Find the strain along [001] under uniaxial stress for which the volume per atom of SnPbTeSe (P4/mmm) equals 30.91 Å³, within 0.06 Å³. The calculations use r2SCAN and run in VASP. Only the following settings can be computed: -1.5, 0, +1.5 and +3 %.

At 0 %, the first calculation gives 31.30 Å³.

The value so far is too high. We know that stretching a crystal usually gives it more volume. So the next setting is -1.5 %, on the side this points to. It gives 30.89 Å³.

The target of 30.91 Å³ is reached within the tolerance. The search ends after two runs.

The exact target of 30.91 Å³ would lie at about -1.43 %, by interpolation between the runs.